We searched for the biaxial strain in the (001) plane that brought the minimum direct gap of AlGa4P5 (Cm) to 1.670 eV, within 0.020 eV, using PBE calculations in ABINIT 10.8.3. Calculations were possible only at -1, 0, +1 and +2 %, so the search was restricted to these settings.

A first run was made at 0 %. It gave 1.829 eV. Because the value was too high and one run could not tell the direction, the next run was placed at +2 %. It gave 1.483 eV.

A straight line through the last two runs reached the target at about +0.9 %. The nearest available setting was +1 %, which gave 1.660 eV. This was within the tolerance, and the search ended there.